Among 15 crystals that contain aluminium, we want one whose minimum optical phonon frequency comes to 51.06 cm⁻¹, within 5.00 cm⁻¹. Calculations run one candidate at a time with optB88-vdW in CP2K 2026.2. Earlier calculations give the bulk modulus of each candidate, listed below.

```
candidate          bulk modulus (GPa)
AlGaBi2 (P3m1)                   36.5
AlGaInSb3 (P3m1)                 41.6
AlGaSbP (Pmm2)                   59.5
Al2PN (P3m1)                    110.4
Al3BAs2P2 (P3m1)                 81.8
Al2SbAs (R3m)                    56.3
YAlInN3 (P3m1)                  174.5
Al4As3P (P-43m)                  70.9
LiAlS2 (R-3m)                    64.2
Al3As2P (I-4m2)                  72.4
La2AlSi (Amm2)                   55.9
AlInBiAs (P3m1)                  42.4
AlIn2Sb2P (I-4m2)                46.2
AlGa2As2P (I-4m2)                66.3
YScAlN3 (P3m1)                  190.4
```

Past results for crystals that contain aluminium point the way: a higher bulk modulus has mostly come with a higher minimum optical phonon frequency, and the choice follows from that.

First up is Al4As3P, with a minimum optical phonon frequency of 103.96 cm⁻¹. Being too high, this points towards a lower bulk modulus. The candidate AlGaBi2, with a bulk modulus of 36.5 GPa, gives 42.94 cm⁻¹. The linear estimate from the last two results is a bulk modulus of about 41.1 GPa. We take AlGaInSb3, at 41.6 GPa the nearest one left, and get 37.29 cm⁻¹. With AlGaInSb3, the result went the wrong way despite the rule of thumb. The bulk modulus is not the whole story, but we continue. Since the value is below the target, the next candidate has a higher bulk modulus: La2AlSi at 55.9 GPa, giving 70.73 cm⁻¹. From a straight line through the last two results, the target lies at a bulk modulus of about 47.5 GPa. The best match left is AlIn2Sb2P, with 46.2 GPa, and it gives 51.64 cm⁻¹. That matches the target of 51.06 cm⁻¹, and the search ends after five runs.